Calculations with PBE in VASP are used to find the thickness of a film with (100) faces that brings the net spin moment per atom of FeCo (C2/m) to 2.327 μB, within 0.005 μB. Calculations are available only at the following settings: 4.2, 8.5, 12.7 and 16.9 Å.

The search begins at 8.5 Å, with a result of 2.279 μB. Since the value is too low and its trend unknown, a second run is made at 12.7 Å. It yields 2.254 μB.

The value moved away from the target, so the next setting is 4.2 Å, on the opposite side. It yields 2.328 μB. With this value inside the tolerance, the search is complete after three runs.